Finding the strain along [1-100] under uniaxial stress that gives Ti3SiC2 (P6_3/mmc) the volume per atom we want

At which strain along [1-100] under uniaxial stress does Ti3SiC2 (P6_3/mmc) reach a volume per atom of 12.093 Å³, within 0.007 Å³? We answer that by running r2SCAN calculations in VASP. We can only run it at -0.5, 0, +0.5 and +1 %, so those are the settings to pick from.

Starting at 0 %, we get 12.040 Å³. We know that stretching a crystal usually gives it more volume. With the current value too low, the sensible next step is +1 %, and that gives 12.112 Å³. The target lies between the results at 0 % and +1 %, so we try +0.5 %, which sits between them. It gives 12.076 Å³. So the search ends without a match. The settings +0.5 % and +1 % sit next to each other and bracket 12.093 Å³, yet both miss the tolerance. The best we have is +0.5 % with 12.076 Å³, and interpolating linearly puts the target at roughly +0.74 %.